**Searching crystals of space group Cm for a target minimum optical phonon frequency**

This search asks which of 11 crystals of space group Cm has a minimum optical phonon frequency of 55.36 cm⁻¹, within 4.00 cm⁻¹. We calculate the minimum optical phonon frequency with PET-OMat-S in UPET, one candidate at a time.

The table below shows the bulk modulus of each candidate, as found in earlier calculations.

```
candidate   bulk modulus (GPa)
MgCd3Se2S2               48.70
InB5P6                  121.72
Si3GeSn                  66.10
BiAsSe4                  28.63
AlGa5As3P3               67.11
GaMo4Se4S4               83.63
Li4SiGeTe6               21.98
Co2NiRu                 170.79
Ti2NiSe2S2               80.01
ScAl2Ga3N6              166.99
Al3Cu3Ru4               173.18
```

Among crystals of space group Cm, a higher bulk modulus mostly goes with a higher minimum optical phonon frequency, according to earlier results. The search uses this to pick candidates. The search begins with Li4SiGeTe6, which gives 31.68 cm⁻¹. Too low, so we choose Si3GeSn, whose bulk modulus is higher at 66.10 GPa. Its result is 64.16 cm⁻¹. A linear estimate from the last two results places the target near a bulk modulus of 54.15 GPa. The closest remaining candidate is MgCd3Se2S2, at 48.70 GPa, which yields 38.43 cm⁻¹. The results so far and the search rule suggest that the wanted crystal should have a bulk modulus between 48.70 GPa and 66.10 GPa. No untried candidate falls in this range, so the search stops here. Across three runs, the closest value is 64.16 cm⁻¹, for Si3GeSn.